Here 10 crystals of space group Fm-3m are searched for a formation energy of -1.171 eV/atom, within 0.060 eV/atom, with one candidate at a time calculated by r2SCAN in VASP. Listed below is the mean nearest-neighbour distance of each candidate, taken from earlier calculations.

| candidate | mean nearest-neighbour distance (Å) |
|---|---|
| CsRbCd2Br6 | 2.993 |
| Rb2PbClF6 | 2.402 |
| Ba2RuBiO6 | 2.203 |
| K2PbClF6 | 2.394 |
| K2SeBr6 | 2.829 |
| Sr2ZnWO6 | 2.112 |
| Sr6HfO8 | 2.341 |
| Ba2ScNbS6 | 2.651 |
| LaSc3 | 3.303 |
| Cs2PbClF6 | 2.419 |

Since earlier results for crystals of space group Fm-3m show a larger mean nearest-neighbour distance mostly going with a higher formation energy, the candidates are chosen accordingly.

1. For LaSc3, the first candidate, the result is 0.075 eV/atom.
2. With the result above the target, K2SeBr6 is chosen for its smaller mean nearest-neighbour distance of 2.829 Å. It gives -1.130 eV/atom.

The crystal thus meets the target within the tolerance, and the search ended.